# Biaxial strain in the (001) plane as a means of fixing the minimum direct gap of SrLi2Ta2O7 (I4/mmm)

This experiment determines, with PBE in the unnamed code, the biaxial strain in the (001) plane at which SrLi2Ta2O7 (I4/mmm) has a minimum direct gap within 0.01 eV of 2.72 eV. The available settings are limited to -1.2, 0, +1.2 and +2.4 %, and each run uses one of these.

At 0 % the first result is 2.67 eV. The value falls short of the target, and one run does not show which way to go, so +2.4 % is tried next. It gives 2.54 eV. The last two runs, joined by a straight line, place the target at about -0.9 %. At -1.2 %, the nearest setting available, the result is 2.72 eV. This is within the tolerance, and the search ends.